For B2SbAs (P-4m2), we look for the biaxial strain in the (001) plane that gives a minimum direct gap of 2.295 eV within 0.005 eV. Each run is a calculation with PBE0 in PySCF. The calculations use structures that had previously been relaxed with PBEsol. Runs are available at -2.25, -1.5, -0.75 and 0 % and at no other settings.

At 0 %, the calculation yields 2.192 eV. An extreme setting was tried first. Its result falls short of the target, which leaves settings on one side only. Next: −0.75 %, with 2.226 eV. According to a straight line through the last two points, the target lies at roughly −2.27 %. At −2.25 %, the nearest available setting, the value is 2.296 eV. This result lies within the tolerance of the target, and the search ends here.